I ask at which pressure the band gap of CaClF (P4/nmm) reaches 8.306 eV, within 0.009 eV, and answer it with r2SCAN0 calculations in VASP. Before these calculations I relaxed the crystal structures with a different method, PBEsol. I can only run calculations at the following settings: 0, 2, 4 and 6 GPa.

A first calculation at 0 GPa yields 8.373 eV. The first run used a setting at one end of the available range, and its result was too high. Only the settings on one side of it are left, so I run 4 GPa next. It gives 8.246 eV. Drawing a straight line through the two latest results, I expect the target at roughly 2.1 GPa. The nearest setting I can use is 2 GPa. It gives 8.305 eV. The result falls inside the tolerance, and I stop the search at this point.